**Searching films that contain magnesium for a wanted surface energy**

I looked for a crystal among 12 films that contain magnesium with a surface energy of 0.85 J/m² within 0.05 J/m², calculating one candidate at a time with SevenNet-l3i5 in SevenNet.

Below is the mean nearest-neighbour distance of each candidate, taken from earlier calculations.

| candidate | crystal structure | film | mean nearest-neighbour distance (Å) |
|---|---|---|---|
| Mg2Sn2As3(11-20) | R3m | 10.1 Å | 2.657 |
| MgZn2CdTe4(010) | Cm | 11.2 Å | 2.689 |
| MgGa3Ni4(10-10) | R-3m | 3.6 Å | 2.394 |
| MgGeO3(11-20) | R-3 | 5.0 Å | 1.883 |
| MgHf2O5(001) | Cmcm | 15.5 Å | 1.988 |
| MgZnO2(100) | Cmmm | 11.6 Å | 1.953 |
| MgB2(10-11) | P6/mmm | 8.5 Å | 1.919 |
| MgZr2O5(001) | Cmcm | 10.4 Å | 1.995 |
| LiMgPtSn(110) | F-43m | 4.5 Å | 2.717 |
| Mg2ZnO3(010) | Immm | 4.3 Å | 2.129 |
| Mg2SeS(110) | P4/mmm | 5.3 Å | 2.586 |
| MgNi(110) | CsCl type | 12.8 Å | 2.595 |

For films that contain magnesium, earlier results show a lower surface energy mostly in those with a larger mean nearest-neighbour distance. The search follows this. The first candidate is MgZr2O5(001), with a surface energy of 1.36 J/m². The value is too high, so a larger mean nearest-neighbour distance is needed. MgGa3Ni4(10-10), at 2.394 Å, gives 1.18 J/m². Above the target. Mg2SeS(110) has a larger mean nearest-neighbour distance, 2.586 Å, and gives 0.26 J/m². The search is finished without a match. Going by the results so far and the rule that guided the search, the mean nearest-neighbour distance of the wanted crystal should lie between 2.394 Å and 2.586 Å, and none of the untried candidates lies in that range. The closest result was that of MgGa3Ni4(10-10), at 1.18 J/m². This took three runs in total.